# Determination of the biaxial strain in the (0001) plane that gives Lu2O3 (P-3m1) a prescribed minimum direct gap

The aim is to establish the biaxial strain in the (0001) plane for which the minimum direct gap of Lu2O3 (P-3m1) lies within 0.004 eV of 3.931 eV. To this end, runs at several settings were made with PW91 in GPAW. All structures used here were first relaxed with PBEsol. The available settings are restricted to -1.5, -0.75, 0, +0.75 and +1.5 %, and no intermediate values can be computed.

At +0.75 %, the starting point, the result is 3.910 eV. The value falls short of the target. One run alone does not indicate the direction of change, so a further run follows at 0 %, giving 3.929 eV. The result is thus close enough to the target, and the search is complete after two runs.